The aim is to find the pressure that brings the volume per atom of Si7Ge8C (Cm) to 20.1 Å³ within 0.1 Å³. We calculate this with MACE-MPA-0 in MACE. We compute this quantity only at 0, 2, 4 and 6 GPa.

We start at 0 GPa and obtain 20.3 Å³. So far the value is too high. The known trend that pressure lowers the volume per atom points toward 2 GPa, and the run there produces 19.8 Å³. The neighbouring settings 0 GPa and 2 GPa bracket the target of 20.1 Å³, yet both results lie outside the tolerance. Setting 0 GPa comes closest at 20.3 Å³. Linear interpolation between the two places the target near 0.8 GPa.